Goal: find the biaxial strain in the (001) plane at which the band gap of W2Se3S (Cm) reaches 0.94 eV, within 0.02 eV. We run r2SCAN+D3(BJ) calculations in VASP. The setup allows runs at 0, +0.8, +1.6 and +2.4 % and at no other settings.

We start at 0 % and get 1.13 eV. Since the first run already uses an extreme setting and its value is too high, the search can only move one way. +0.8 % is next and gives 1.06 eV. A straight line through the last two runs reaches the target at about +2.17 %. The nearest available setting is +2.4 %, and it gives 0.79 eV. Drawing a straight line through the last two points puts the target near +1.51 %. At +1.6 %, the nearest option, we obtain 0.93 eV. The result falls within the tolerance, and the search ends.

Below, every run from this note appears in the order of execution.

```
strain (%)  band gap (eV)
0                    1.13
0.8                  1.06
2.4                  0.79
1.6                  0.93
```